**Tuning the film height of WS2 (single layer) through the strain along a shortest lattice vector under uniaxial stress**

Using PBE in VASP, we seek the strain along a shortest lattice vector under uniaxial stress for which the film height of WS2 (single layer) comes to 3.459 Å, allowing a tolerance of 0.004 Å. Only the settings 0, +1.5, +3 and +6 % were available for the calculations, and any answer must be drawn from them.

The search opens with a run at 0 %, which gives 3.486 Å.

With the first run at a limit of the range and its value too high, the search could move in one direction only. It turned next to +3 %, and the result was 3.452 Å.

With the target bracketed by the runs at 0 % and +3 %, the next calculation at +1.5 % gives 3.470 Å.

The search ended without a match. The target of 3.459 Å lies between the results for +1.5 % and +3 %, which are adjacent among the available settings, yet both miss it by more than the tolerance. The nearest result is 3.452 Å, for +3 %, and linear interpolation places the target at about +2.4 %.